A crystal with a wanted formation energy among crystals that contain titanium

The task is to find, among 16 crystals that contain titanium, a crystal whose formation energy is −0.5420 eV/atom within 0.1000 eV/atom. Each candidate is computed in turn with PBE in Quantum ESPRESSO 7.5. Here are the candidates together with their mean nearest-neighbour distance, taken from earlier calculations.

| candidate | mean nearest-neighbour distance (Å) |
|---|---|
| Sr3ZrTi2O9 (P4/mmm) | 2.142 |
| SrTiN2 (P-6m2) | 2.285 |
| ZrTiNb2O8 (I-42m) | 1.967 |
| Ti2SiGe (Pmmm) | 2.633 |
| Ti2Ta2CN (Pm) | 2.120 |
| LaTiO3 (cubic perovskite) | 2.142 |
| SrZrTiSnO6 (F-43m) | 2.159 |
| CaTi2PbSO5 (Amm2) | 2.030 |
| TiSnO4 (I-4m2) | 2.003 |
| LaTi2BiO6 (R32) | 2.104 |
| Ba2ZrTiO6 (P4mm) | 2.192 |
| HfTiS4 (I-4m2) | 2.446 |
| TiSiO4 (C2) | 1.705 |
| ZrHfTiGeO8 (I-4) | 1.878 |
| TiPbSb2 (R3m) | 2.752 |
| TiCu (CsCl type) | 2.663 |

Here we rely on earlier results for crystals that contain titanium, in which a larger mean nearest-neighbour distance mostly goes together with a higher formation energy.

We begin with TiPbSb2 and obtain 0.1294 eV/atom.

To bring the result down, the search picks a crystal with a smaller mean nearest-neighbour distance: Ti2SiGe (2.633 Å). It gives −0.4807 eV/atom.

Here we have found the crystal in question, and no further run is needed.